Calculations with PET-MAD-S 1.6 in UPET are used to find the biaxial strain in the (001) plane at which Mg3Ti2O7 (Cmc2_1) has a volume per atom of 9.90 Å³, to within 0.02 Å³. Calculations are available for -1.2, 0, +1.2 and +2.4 % only.

A first run at 0 % gives 10.07 Å³.

It is known that stretching a crystal usually gives it more volume. As the current value is too high, -1.2 % is run next and gives 9.91 Å³. The target of 9.90 Å³ is met within the tolerance, and the search is stopped.